Search among 12 crystals that contain palladium for a density of states near the Fermi level of 0.365 states/eV per atom (tolerance 0.010 states/eV per atom). Each candidate run separately, HSE06 in VASP 6.6.1.

Earlier calculations give the following volume per atom for the candidates.

```
candidate     structure  volume per atom (Å³)
PdPtSi     half-Heusler                15.243
Pd2Si      antifluorite                15.238
AlPd3        Cu3Au type                14.549
Pd3Sn             Fm-3m                16.074
HfPd3        Cu3Au type                15.691
FePd3        Cu3Au type                14.518
Li2AlPd           F-43m                13.979
AuPd          CsCl type                16.349
PdTe          rock salt                21.245
CuPd          CsCl type                13.512
PdTe        zinc blende                26.543
PdTe          NiAs type                21.308
```

Earlier results for crystals that contain palladium show that a larger volume per atom mostly goes with a higher density of states near the Fermi level. This guides the choice of candidates here.

First candidate: PdTe (NiAs type). Density of states near the Fermi level: 0.389 states/eV per atom. Too high, so the search moves to a smaller volume per atom. PdTe (rock salt), with 21.245 Å³, gives 0.486 states/eV per atom. Against the heuristic: PdTe (rock salt) is further from the target. Volume per atom is not all that counts. Continuing. To bring the value down, we go to a smaller volume per atom. The candidate AuPd, at 16.349 Å³, gives 0.368 states/eV per atom. That meets the target of 0.365 states/eV per atom, so this crystal is the one looked for. Stopped after three runs.